Setting the film height of PbBi2Se4 (single layer) by adjustment of strain along the line at right angles to a shortest lattice vector under uniaxial stress

At which strain along the line at right angles to a shortest lattice vector under uniaxial stress does the film height of PbBi2Se4 (single layer) come to 10.53 Å, within 0.01 Å? Calculations with SCAN, performed in VASP, are used to answer this. Only the following settings can be evaluated: 0, +1, +2 and +3 %.

The first run, at 0 %, gives 10.60 Å. With the first run at the limit of the range giving too high a value, the remaining settings all lie on one side of it. Of these, +2 % is taken next. The result is 10.51 Å. The target lies between the results at 0 % and +2 %, so the next run is made at +1 %, between the two. It gives 10.56 Å. The search ends without a setting that satisfies the tolerance. Between the adjacent settings +1 % and +2 % the result crosses 10.53 Å, but neither value is close enough. Of the two, +2 % comes closest with 10.51 Å. Interpolating linearly, the target would be reached at about +1.6 %.